We are looking among 14 crystals of three elements for one with a maximum zone-centre phonon frequency without LO shift of 865.83 cm⁻¹, give or take 30.00 cm⁻¹. Each candidate is calculated separately with r2SCAN+rVV10 in the unnamed plane-wave code.

Here is the mean atomic mass of every candidate, which we know beforehand.

| candidate | mean atomic mass (u) |
|---|---|
| TiMoTe4 (P-6m2) | 109 |
| ZnMoO4 (I4_1/a) | 38 |
| CrMoS4 (P-6m2) | 46 |
| Hg2TeSe (R3m) | 152 |
| K5AgTe3 (P-62m) | 76 |
| AlIn2Sb3 (P3m1) | 104 |
| Sn3PbO8 (Cmmm) | 58 |
| SiPbN2 (P3m1) | 66 |
| TaCo2Ru (P4/mmm) | 100 |
| Ga2TeSe (R3m) | 87 |
| Ga3InSe4 (P3m1) | 80 |
| PbSO (P4/nmm) | 85 |
| MgPb3O4 (P4/mmm) | 89 |
| TiSiO4 (P6_3mc) | 23 |

We can use what is known for crystals of three elements. In earlier results, those with a higher mean atomic mass mostly had a lower maximum zone-centre phonon frequency without LO shift, so that is how we pick.

For PbSO, the first candidate, the maximum zone-centre phonon frequency without LO shift is 522.92 cm⁻¹. The result falls short, so we pick CrMoS4, whose mean atomic mass is lower at 46 u. We get 503.08 cm⁻¹. Against the rule of thumb, CrMoS4 landed further from the target. The mean atomic mass clearly is not the whole story, so we keep going. Since that is too low, we choose TiSiO4, with a lower mean atomic mass of 23 u, and obtain 1154.39 cm⁻¹. Fit a straight line to the last two results and the target falls at a mean atomic mass of roughly 33 u. We take ZnMoO4, with 38 u, and get 867.93 cm⁻¹. So this crystal is the one we were looking for.